Crystals of space group P-6m2 that contain platinum with a given volume per atom

Which of 13 crystals of space group P-6m2 that contain platinum has a volume per atom of 16.7 Å³, within 0.2 Å³? The volume per atom is calculated for one candidate at a time with EAM in LAMMPS.

The mean atomic mass of each candidate is already known:

```
candidate  mean atomic mass (u)
NiCu6Pt                      79
FeCo2Pt                      92
AgAu2Pt                     174
CuPt3                       162
Cu3Pt                        96
PdPt5                       180
Au2PdPt                     174
Fe2CoPt                      91
FePt9                       181
Co6NiPt                      76
Al3Cu3Pt2                    83
Au3Pt                       196
Pd3Pt                       129
```

For crystals of space group P-6m2 that contain platinum, earlier results indicate that the volume per atom mostly rises with the mean atomic mass: a higher mean atomic mass usually means a larger volume per atom. This informs the selection.

1. The first candidate, CuPt3, gives a volume per atom of 14.0 Å³.
2. To raise the result, Au3Pt, with a higher mean atomic mass of 196 u, is calculated next: 16.6 Å³.

The search ends here, as this crystal fulfils the requirement.